# Search among crystals of four elements for a target transverse speed of sound

Which of 11 crystals of four elements has a transverse speed of sound of 2.431 km/s, within 0.060 km/s? The transverse speed of sound is calculated with PET-OMat-S in UPET, one candidate at a time.

The table below lists the volume per atom of each candidate, taken from earlier calculations.

| candidate | volume per atom (Å³) |
|---|---|
| Zr2Ti2CuAg (P4mm) | 18.430 |
| Zr3Nb3SnSb (R3) | 20.568 |
| Al2In4Sb3P3 (P3m1) | 29.205 |
| CaTiCuH6 (F-43m) | 10.976 |
| Ga3InSb3As (Amm2) | 29.921 |
| MnZnSn2O6 (R3) | 12.265 |
| AlGaInP3 (Cm) | 22.553 |
| Ti6CoNi2W3 (Cmmm) | 14.796 |
| Ta2Nb2WP5 (R-3m) | 16.207 |
| Cs2Pb2BrCl5 (Cmmm) | 38.714 |
| YSc2GaN4 (Pmmm) | 11.977 |

Among crystals of four elements, a larger volume per atom has mostly gone with a lower transverse speed of sound in earlier results. The search uses this as a guide.

The search begins with Ga3InSb3As, which gives 2.220 km/s.

Too low. Next comes AlGaInP3, whose volume per atom is smaller at 22.553 Å³, and it gives 3.301 km/s.

A straight line through the last two results puts the target at a volume per atom of about 28.483 Å³. Of those left, Al2In4Sb3P3 comes nearest (29.205 Å³), and it gives 2.404 km/s.

Here the result falls within the tolerance, identifying this crystal as the one looked for.